The task: find the biaxial strain in the (0001) plane at which ScInN2 (P3m1) has a density of 5.41 g/cm³, within 0.01 g/cm³. We use LDA in SIESTA 5.4.2 for each run. The calculations can be done at -3, -2, -1 and 0 %. No other settings are available.

First run: at 0 %, we get 5.37 g/cm³. The last value was too low. Since stretching a crystal usually lowers its density, the right move is toward −1 %. The result there is 5.41 g/cm³. This is close enough to the target of 5.41 g/cm³, and we stop after two runs.